This section determines the biaxial strain in the (001) plane at which PtSn3Se8 (C2/m) has a volume per atom of 25.17 Å³, to within 0.04 Å³, using rev-vdW-DF2 calculations in CP2K. Only a fixed set of settings could be run, namely -1, -0.5, 0, +0.5 and +1 %.

My first calculation was made at +1 % and gave 25.92 Å³. It is known that stretching a crystal usually gives it more volume. Because the current value was too high, this pointed to +0.5 % as the next setting, and the run there gave 25.73 Å³. The last two runs, joined by a straight line, point to about -0.97 %. I therefore calculated at -1 % and obtained 25.15 Å³. This falls within the tolerance, and the search was complete.